To find the share of Ta replaced by V that brings the mean nearest-neighbour distance of TaB (Cmcm) to 2.134 Å (within 0.007 Å), I ran a series of PBEsol calculations in VASP 6.6.1. The only settings I can do runs at are 0, 25, 50, 75 and 100 %.

I started at 50 % and got 2.066 Å. That falls short of the target. With only one run the direction is unknown, so I checked 75 %, which gives 2.027 Å.

Linearly, the last two runs point to about 6 %. I used 0 %, the nearest available setting, which comes out at 2.135 Å. That is within the tolerance, so I stopped there.